**Finding a given volume per atom among crystals that contain palladium**

The question is which of 13 crystals that contain palladium has a volume per atom of 13.2 Å³, within 0.3 Å³. The volume per atom is calculated with PBEsol in GPAW, one candidate at a time. Below is the mean atomic mass of each candidate, which is already known.

| candidate | structure | mean atomic mass (u) |
|---|---|---|
| PdPtIr2Si4 | Pm | 99.78 |
| AuPd3Sn2 | P-3m1 | 125.61 |
| TlAuPd2 | P4_2/mmc | 153.55 |
| SrPd4Pt | Cmmm | 118.06 |
| PdPtPbSb | P3m1 | 157.62 |
| PdTe2 | Pa-3 | 120.54 |
| Pd7PtMo4 | C2 | 110.32 |
| TiPdGe | P-62m | 75.64 |
| NiPdGe | Amm2 | 79.25 |
| FePd3 | Pmmm | 93.78 |
| CoPdSiGe | P4mm | 66.52 |
| PdAsS | P2_13 | 71.13 |
| Pd2W3Si4 | C2/m | 97.41 |

In earlier results for crystals that contain palladium, the volume per atom was mostly larger where the mean atomic mass was higher. I took this as the guide for the search.

AuPd3Sn2 comes first. The calculation gives 17.0 Å³. The result is above the target, so I took FePd3, with a lower mean atomic mass of 93.78 u. It gives 14.0 Å³. The last two results give a linear estimate of about 85.29 u for the mean atomic mass. Among the remaining candidates, NiPdGe is nearest at 79.25 u. It gives 13.3 Å³. That meets the target of 13.2 Å³, and the search stops after three runs.